This search went through 10 crystals that contain niobium to find one with a formation energy of −0.532 eV/atom, within 0.100 eV/atom, with the formation energy obtained for each candidate in turn from PBEsol calculations in GPAW 26.7.0. The table below gives the mean nearest-neighbour distance for each candidate, taken from calculations made earlier.

\begin{tabular}{lr}
\hline
candidate & mean nearest-neighbour distance (Å) \\
\hline
NbO2 (rutile) & 2.009 \\
TaNb (P4/nmm) & 2.834 \\
Na2NbBiO6 (R3) & 2.055 \\
TaNbAs4 (P2/m) & 2.596 \\
TaNbP2 (Pc) & 2.514 \\
Nb2MnGe (Ama2) & 2.501 \\
TaNbC2 (P321) & 2.154 \\
BaNbAl2O6 (R32) & 1.977 \\
Y2TaNbO8 (P2) & 1.968 \\
TiNbV2Si4 (Pmmm) & 2.498 \\
\hline
\end{tabular}

We used a trend seen in earlier results for crystals that contain niobium: a larger mean nearest-neighbour distance mostly went with a higher formation energy.

The calculation for the first candidate, BaNbAl2O6, gave −2.564 eV/atom. With the result too low, we chose Nb2MnGe, whose mean nearest-neighbour distance of 2.501 Å was larger. Its calculation gave −0.287 eV/atom. From the last two results, a linear estimate pointed to a mean nearest-neighbour distance of about 2.445 Å. Among the remaining candidates, TiNbV2Si4 was closest, with 2.498 Å, and its result was −0.433 eV/atom. This was the crystal we had been looking for, and the search ended there.